Tuning the minimum direct gap of CO2 (Pa-3) by pressure

Which pressure gives CO2 (Pa-3) a minimum direct gap of 7.20 eV, within 0.03 eV? Runs with r2SCAN-L in VASP 6.6.1 settle it. Atomic positions and cells were first relaxed with HSE06+D3. Calculations can be done at 0, 2, 4 and 8 GPa and at no other setting.

First run: 0 GPa, result 7.04 eV. Starting at the extreme setting left a value that is too low. Every remaining setting lies on one side. The next run uses 4 GPa and gives 7.35 eV. A straight line through the last two runs reaches the target at about 2.1 GPa. The nearest available setting is 2 GPa, which gives 7.22 eV. This meets the target of 7.20 eV within the tolerance, and the search ends after three runs.